Which of 10 crystals of space group R3 comes to a density of 6.53 g/cm³, within 0.08 g/cm³, was determined through successive PBE calculations in VASP 6.6.1, one candidate per run.

The table below gives the known mean atomic mass of every candidate.

```
candidate  mean atomic mass (u)
Mn2InBiO6                  53.0
Li2TiMoO6                  25.4
VMnCrAlO6                  28.1
KLiTa2O6                   50.4
YMnO3                      38.4
Ti2GaCuO6                  32.5
CrCuGe2O6                  35.7
La3ScO6                    55.8
Al5Cu5Ru2                  54.6
Li2TaAsO6                  36.6
```

Earlier results for crystals of space group R3 show that those with a higher mean atomic mass mostly have a higher density, and this trend guided the choice.

The initial candidate, Al5Cu5Ru2, has a calculated density of 6.66 g/cm³. The result lies above the target, and the search moves to a lower mean atomic mass. For Mn2InBiO6 (53.0 u) the calculation yields 7.28 g/cm³. With Mn2InBiO6, the result moved away from the target despite the rule of thumb, a sign that the mean atomic mass does not account for everything. As the value is above the target, YMnO3 is chosen next for its lower mean atomic mass of 38.4 u, and it gives 5.43 g/cm³. From the last two results, a linear estimate points to a mean atomic mass of about 47.1 u. Among the crystals not yet calculated, KLiTa2O6 lies nearest, at 50.4 u, and gives 6.49 g/cm³. Its result meets the target of 6.53 g/cm³ within the tolerance, which identifies it as the crystal sought.